We look for the biaxial strain in the (010) plane at which BN (Fmm2) has a minimum direct gap of 4.256 eV, within 0.020 eV. All runs use rev-vdW-DF2 in Quantum ESPRESSO 7.5. At present, runs can be done only at 0, +1.5, +3 and +4.5 %.

Run 1 at +4.5 % gives 4.155 eV. Result of the first run: too low, at the end of the range of settings. The search therefore continues on the one remaining side, with +1.5 %, which gives 4.373 eV. A linear estimate from the last two runs puts the target near +3.1 %. We run at +3 %, the closest available setting, and get 4.263 eV. The target, 4.256 eV, is met within tolerance. Search complete.

The table lists every run above in the order it was made.

| strain (%) | minimum direct gap (eV) |
|---|---|
| 4.5 | 4.155 |
| 1.5 | 4.373 |
| 3 | 4.263 |